Which of 13 crystals that contain boron has a maximum zone-centre phonon frequency without LO shift of 785.55 cm⁻¹, to within 20.00 cm⁻¹? Each candidate is calculated in turn with PET-OMAD-S in UPET 0.3.1. Known values of mean atomic mass for the candidates are as follows.

| candidate | structure | mean atomic mass (u) |
|---|---|---|
| Al5B2As7 | R3m | 48.6 |
| BaB6 | Pm-3m | 28.9 |
| B5As2PN2 | R3m | 26.3 |
| NbVBC | R3m | 41.7 |
| YSc2BN4 | I-4m2 | 30.7 |
| Mn2B | I4/mcm | 40.2 |
| InB3Sb4 | Pmm2 | 79.3 |
| In2BSb3 | I-4m2 | 101.0 |
| In2BSb2P | P3m1 | 85.8 |
| GaBP2 | R3m | 35.6 |
| GaBAs2 | P-4m2 | 57.6 |
| Al2GaBN4 | P3m1 | 23.8 |
| Al6GaBAs8 | P-42m | 52.6 |

The choice is guided by earlier results for crystals that contain boron: in these, the maximum zone-centre phonon frequency without LO shift is mostly lower where the mean atomic mass is higher.

Mn2B is tried first and gives 620.18 cm⁻¹.

This is too low, so a crystal with a lower mean atomic mass is tried next: Al2GaBN4, whose mean atomic mass is 23.8 u. It gives 1099.03 cm⁻¹.

A linear estimate from the last two results points to a mean atomic mass of roughly 34.5 u. The closest remaining candidate is GaBP2, at 35.6 u, which gives 708.46 cm⁻¹.

The last two results, joined by a straight line, reach the target at a mean atomic mass of approximately 33.3 u. The next candidate is therefore YSc2BN4 (30.7 u), giving 778.37 cm⁻¹.

That matches the target of 785.55 cm⁻¹, and the search stops after four runs.